Searching crystals that contain germanium for a chosen volume per atom

We ask which of 12 crystals that contain germanium has a volume per atom of 13.4 Å³, within 0.5 Å³. The volume per atom is calculated with PET-OMAD-S+D3(BJ) in UPET 0.3.1, one candidate at a time. For every candidate, the mean atomic mass is known in advance and is given in the following table.

```
candidate	structure	mean atomic mass (u)
GeSn3O8	P312	46.4
GeO2	P3_121	34.9
HfGe3O8	C2/m	43.7
Si5GeN8	I-4	23.2
Ti3GeO8	Immm	28.7
Hf3GeO8	Pmm2	61.3
OsGe	P2_13	131.4
Ge3Bi2O9	P6_3/m	55.7
Hf3GeO8	P312	61.3
Ge2SiN4	P2_1/m	32.8
ZnGeO3	R-3	37.2
SiGePbN4	Pm	52.0
```

Within crystals that contain germanium, earlier results link a higher mean atomic mass to a larger volume per atom in most cases, which offers a guide for the search.

A first calculation on Si5GeN8 yields 9.7 Å³. As the value is too low, the next candidate should have a higher mean atomic mass. For GeSn3O8, with 46.4 u, the calculation gives 21.4 Å³. The last two results, joined by a straight line, point to a mean atomic mass of about 30.5 u. We take Ti3GeO8, whose mean atomic mass of 28.7 u is closest, and obtain 10.0 Å³. A straight line through the last two results puts the target at a mean atomic mass of about 34.0 u. Among the remaining candidates, GeO2 comes nearest, at 34.9 u, and it gives 13.1 Å³. The value for GeO2, 13.1 Å³, lies close enough to 13.4 Å³, which concludes the search after four runs.